The aim was a volume per atom of 15.01 Å³ for Al3Ga3As2N4 (P3m1), within 0.02 Å³, by adjusting the biaxial strain in the (0001) plane. All runs were PET-OMat-S calculations in UPET. The calculations can only be run at 0, +0.8, +1.6 and +2.4 %.

At +0.8 %, the starting point, the result was 14.69 Å³. Because stretching a crystal usually gives it more volume, a value that is too low tells you which side of the range to search. I therefore went to +1.6 % and got 14.84 Å³.

Drawing a straight line through the last two results gives about +2.51 % for the target. The closest setting I could use was +2.4 %, and there the result was 15.00 Å³. That falls within the tolerance, so no further runs were needed.